The target was a band gap of 2.00 eV for ZnS (R3m), with a tolerance of 0.01 eV, and the setting to find was the strain along [1-100] under uniaxial stress. All runs used PBEsol in VASP 6.6.1. Only the settings -4.5, -3, -1.5 and 0 % were available for runs, so I could not check anything in between.

Starting at 0 %, I got 2.14 eV.

The result from the first run, made at an end setting, was too high. Because no setting existed past that end, the search could only continue in one direction, and -1.5 % gave 2.10 eV.

A straight line through the last two runs reached the target at about -5.2 %. The nearest available setting was -4.5 %, which gave 2.00 eV.

That matched the target of 2.00 eV within the tolerance, so I stopped.